## Finding the share of Sc replaced by Al that gives YSc4GaN6 (C2) a target mean nearest-neighbour distance

We want to find the share of Sc replaced by Al at which YSc4GaN6 (C2) has a mean nearest-neighbour distance of 2.01 Å, to within 0.01 Å, using r2SCAN in the unnamed code. Only the settings 0, 25, 50 and 100 % are available for runs, so the search is limited to these.

The first run, at 50 %, gives 2.09 Å. This is too high, and a single run does not tell us which way to go, so a second run is made at 0 %. It gives 2.22 Å. A linear estimate based on the last two runs suggests about 81 %, so the next run is at 100 %, which comes out at 2.01 Å. This lies within the tolerance of the target, so the search ends here, after three runs.